## Searching among crystals with the rock-salt structure for a chosen elastic constant C12

Which of 12 crystals with the rock-salt structure has an elastic constant C12 of 34.58 GPa, within 3.00 GPa? To answer this, SevenNet-l3i5 calculations are run in SevenNet 0.13.0 on one candidate after another. The mean nearest-neighbour distance of each candidate, known from earlier calculations, is listed in the table below.

```
candidate  mean nearest-neighbour distance (Å)
GdSb                                      3.14
PbSe                                      3.11
GdAs                                      2.95
AlN                                       2.03
TiC                                       2.17
YAs                                       2.92
GdBi                                      3.20
ThSe                                      2.97
SrS                                       3.03
CdSe                                      2.87
GdP                                       2.86
PbS                                       3.00
```

Earlier results suggest a useful rule for crystals with the rock-salt structure: where the mean nearest-neighbour distance is larger, the elastic constant C12 is mostly lower. The search followed this rule in choosing candidates.

The search begins with TiC, for which the calculation gives 94.09 GPa. With the result too high, GdP is chosen next for its larger mean nearest-neighbour distance of 2.86 Å. It gives 42.26 GPa. By a linear estimate from the last two runs, the target lies at a mean nearest-neighbour distance of about 2.96 Å. The calculation for the nearest remaining candidate, GdAs with 2.95 Å, gives 27.97 GPa. The last two results define a straight line that reaches the target at a mean nearest-neighbour distance of about 2.91 Å. Of the candidates not yet calculated, YAs (2.92 Å) is closest, and its result is 33.10 GPa. This crystal is therefore the one that was sought, found after four runs.